The question here is which of 14 point defects in crystals that contain tin has a maximum gap near the Fermi level of 2.921 eV, within 0.100 eV. We calculate the maximum gap near the Fermi level one candidate at a time with HSE06 in the unnamed plane-wave code.

We start from what earlier calculations tell us about the distance to the site's neighbours of each candidate:

```
candidate    crystal structure                      defect  mean distance to neighbours (Å)
Nb2FePtSn2               I-42d   P-doped, cell of 24 atoms                           2.7542
MgSnAsP             I2_12_12_1  Te-doped, cell of 32 atoms                           2.8312
Ca2SnO4                   Pbam  Pb-doped, cell of 28 atoms                           2.1842
MgAg2SnTe4               I-42m  In-doped, cell of 40 atoms                           2.8439
SnO2                      Pa-3  Mn-doped, cell of 48 atoms                           1.9464
SnS2                     Fd-3m                    12.5% Si                           2.3420
Sn3Pb3Se5S                P3m1  Bi-doped, cell of 48 atoms                           2.9286
Sr2SnO4                   Cmce  Ga-doped, cell of 28 atoms                           1.9860
Zn2Sn2Sb3As                 C2  Si-doped, cell of 32 atoms                           2.5677
BaSnO3        cubic perovskite                     16.7% S                           2.4607
SnS                       Pnma  Ir-doped, cell of 32 atoms                           2.3836
Sn2Pb4Te5Se               P3m1  Ge-doped, cell of 36 atoms                           3.1379
Ca3SnO                   Pm-3m  Ge-doped, cell of 40 atoms                           3.3737
Sn2PbTeSe2                P2_1  Bi-doped, cell of 24 atoms                           3.1893
```

Among point defects in crystals that contain tin, earlier results show that a larger distance to the site's neighbours mostly comes with a smaller maximum gap near the Fermi level. This guides which candidate we try next.

Starting with Ir-doped SnS, the maximum gap near the Fermi level is 0.926 eV.

This is below the target. The next crystal is Mn-doped SnO2, whose distance to the site's neighbours of 1.9464 Å is smaller. It gives 2.916 eV.

The answer is Mn-doped SnO2, with 2.916 eV, found after two runs.